Goal: find the thickness of a film with (100) faces at which the density of states near the Fermi level of OsB2 (Pmmn) reaches 0.31 states/eV per atom, within 0.01 states/eV per atom. Calculated with PBE in GPAW 26.7.0 with local orbitals. Structures were relaxed beforehand with a different method, PBEsol. The available settings are 4.3, 5.7, 7.2 and 8.6 Å. Nothing in between can be run.

First calculation at 8.6 Å gives 0.24 states/eV per atom. The first run used the setting at one end of the range. Its value was too low. Only settings on one side are left, so 7.2 Å is next. It gives 0.31 states/eV per atom. The result is within the tolerance. The search is finished after two runs.